**Finding the strain along [11-20] under uniaxial stress that gives CaAgAs (P6_3/mmc) the wanted volume per atom**

The question is at which strain along [11-20] under uniaxial stress the volume per atom of CaAgAs (P6_3/mmc) reaches 21.82 Å³, within 0.01 Å³. We answer it with PBEsol calculations in VASP. The set of possible runs is limited to 0, +1, +2 and +3 %.

At +1 %, the first calculation comes out at 21.73 Å³. The value so far is too low. We know that stretching a crystal usually gives it more volume, so the next setting should lie on the side that corrects this. That points to +3 %, which gives 21.91 Å³. If we draw a straight line through the last two runs, it reaches the target at about +2.0 %. The nearest setting we can use is +2 %, and that gives 21.82 Å³. So the result falls within the tolerance, and the search is finished after three runs.